### Setting the transverse strain of Al2In2AsN3 (Cm) by strain along [010] under uniaxial stress

The question is at which strain along [010] under uniaxial stress the transverse strain of Al2In2AsN3 (Cm) reaches 0.79 %, within 0.07 %. I answered it with PBEsol calculations in VASP 6.6.1. The settings available to me are -2.4, -1.2, +1.2 and +2.4 %, and nothing in between.

Starting at +2.4 %, I got −0.69 %. Right now the value is too low. Since a crystal that is stretched in one direction usually shrinks across it, I moved to +1.2 %. The value there is −0.36 %. A linear estimate through the last two runs points to about −3.0 %. −2.4 % is the nearest setting available, and it gives 0.79 %. That is close enough to the target of 0.79 %, and I stopped there.